**Finding the biaxial strain in the (0001) plane at which TaWTe2Se2 (P3m1) reaches a target in-plane stress**

This section asks which biaxial strain in the (0001) plane gives TaWTe2Se2 (P3m1) an in-plane stress of -1.9 GPa, within 0.2 GPa, and answers it with PBE+D3(BJ) calculations in VASP. Calculations can be done at -1.5, -0.75, +0.75 and +1.5 % and at no other setting.

The search begins at -0.75 %, with a result of -1.0 GPa. It is known that more stretching needs more tensile stress. With the current value too high, the search continues at -1.5 %, which yields -2.0 GPa. With this value the target of -1.9 GPa is met, and no further run is needed. To reach exactly -1.9 GPa, the setting would need to be about -1.425 %, as interpolation between runs shows.